The minimum direct gap of 10 crystals of space group R3m is computed candidate by candidate at the PBEsol level in GPAW 26.7.0 until a value of 0.361 eV within 0.080 eV is obtained. Prior to these calculations, all structures were relaxed with r2SCAN. Known values of the mean atomic mass are given for all candidates in the following table.

| candidate | mean atomic mass (u) |
|---|---|
| VCu3SeS3 | 52 |
| BaSbH | 87 |
| MgZnS2 | 38 |
| AlInP2 | 51 |
| AlInAs2 | 73 |
| GeSnSeS | 76 |
| MgZnSe2 | 62 |
| Al2SbP | 52 |
| MgZnTe2 | 86 |
| ZnBeS2 | 35 |

Earlier results for crystals of space group R3m show that a higher mean atomic mass mostly goes with a smaller minimum direct gap, and this trend is used to guide the choice of candidates.

For VCu3SeS3, chosen as the starting candidate, the minimum direct gap is found to be 1.297 eV.

Since this result is too high, a crystal with a higher mean atomic mass is selected next: AlInAs2, with 73 u, which gives 0.487 eV.

From a straight line through the two most recent results, a mean atomic mass of about 76 u is expected to meet the target. GeSnSeS (76 u) comes closest among those left and gives 0.364 eV.

This result is within the tolerance, so this crystal was identified as the one sought.